Target: maximum zone-centre phonon frequency without LO shift of 572 cm⁻¹ (tolerance 30 cm⁻¹). Candidates: 13 crystals of three elements. Method: vdW-DF-C09, SIESTA, one candidate per run.

Values of the mean nearest-neighbour distance, known from earlier calculations, are:

| candidate | structure | mean nearest-neighbour distance (Å) |
|---|---|---|
| InBN2 | P3m1 | 1.72 |
| Sn2Se3S | Fmm2 | 2.61 |
| ZnSiN2 | R3m | 1.79 |
| CsCdCl3 | cubic perovskite | 2.83 |
| ZnCdTe2 | R3m | 2.71 |
| HfMo3N4 | Cmmm | 2.17 |
| GeSiC2 | P-6m2 | 1.84 |
| GaHgSe2 | R-3m | 2.76 |
| PbTiO3 | P4mm | 2.04 |
| GaBP2 | P3m1 | 2.10 |
| Pb2Se3S | Fmm2 | 2.63 |
| Cs2BrF | P4/mbm | 3.03 |
| NbAgP2 | R-3m | 2.60 |

In earlier results for crystals of three elements, mean nearest-neighbour distance and maximum zone-centre phonon frequency without LO shift mostly move in opposite directions: a larger mean nearest-neighbour distance means a lower maximum zone-centre phonon frequency without LO shift. This informs which candidate is tried. First calculated: CsCdCl3, with a maximum zone-centre phonon frequency without LO shift of 244 cm⁻¹. Since the value is below the target, NbAgP2 is chosen for its smaller mean nearest-neighbour distance (2.60 Å). Result: 355 cm⁻¹. Linear estimate from the last two results: mean nearest-neighbour distance ≈ 2.15 Å. Nearest remaining candidate: HfMo3N4 (2.17 Å), result 583 cm⁻¹. The result matches 572 cm⁻¹, so this crystal is the one sought. The search ends after three runs.